This part of the report searches 9 crystals of space group C2/m that contain oxygen for one with a Young's modulus of 227 GPa, within 9 GPa, and the Young's modulus of each candidate is calculated in turn with LDA in the unnamed code.

From earlier calculations, the volume per atom is available for every candidate, as shown in the following table.

```
candidate  volume per atom (Å³)
NaCrO2                      9.5
LaScO3                     13.8
HfSnPb2O6                  13.2
TiO2                       11.5
WSiGe2O8                    9.3
LiCrO2                      8.1
HfSiGe2O8                   9.5
V2Cd2O7                    13.4
V2Mn2O7                    11.5
```

Since earlier results for crystals of space group C2/m that contain oxygen show that a larger volume per atom generally comes with a lower Young's modulus, this was used as a guide in the search.

I started with V2Mn2O7, and its Young's modulus comes out as 128 GPa.

This is too low, so the next candidate should have a smaller volume per atom: NaCrO2, with a volume per atom of 9.5 Å³, which gives 220 GPa.

As this falls within the allowed deviation from 227 GPa, this crystal is the one that was sought, and the search stopped here.